Using Elk at the PBEsol level, we search for the biaxial strain in the (001) plane at which the band gap of CsBr (rock salt) equals 4.277 eV within 0.006 eV. The crystal structures were relaxed beforehand with PBE. The set of settings at which runs were possible comprises -4.5, -3, -1.5 and 0 % and no others.

A first calculation is made at −3 %, giving 4.244 eV. The first value is below the target, and a single point cannot show the trend. A run at 0 % therefore follows, giving 4.162 eV. A linear estimate based on the last two runs places the target near −4.2 %. The closest available setting is −4.5 %, which yields 4.275 eV. This value lies within the tolerance, and the search therefore ends after three runs.